Goal: a refractive index of 1.45, within 0.04, among 16 crystals of two elements. Method PBE, program unnamed, one crystal per run. Earlier calculations give the following band gap for the candidates.

```
candidate,structure,band gap (eV)
CsCl,rock salt,4.8
CdF2,fluorite,2.9
GeF2,Pnma,3.8
Ta2O5,Cmmm,2.2
SiO2,C222_1,5.5
CdF2,Pnma,2.8
SnF2,P4_12_12,3.3
HfO2,P4_2/nmc,4.7
PbBr2,rutile,2.6
GeC,zinc blende,1.7
AlN,wurtzite,4.0
ZnS,zinc blende,2.0
PbCl2,rutile,3.1
BN,wurtzite,5.2
AgI,zinc blende,1.3
LiF,rock salt,8.8
```

The choice of candidates relies on earlier results for crystals of two elements, in which a larger band gap has mostly come with a lower refractive index.

The first candidate, PbCl2, gives 2.00.

Above target. The next candidate, SiO2, has a larger band gap of 5.5 eV and returns 1.48.

This is the crystal sought. Search closed.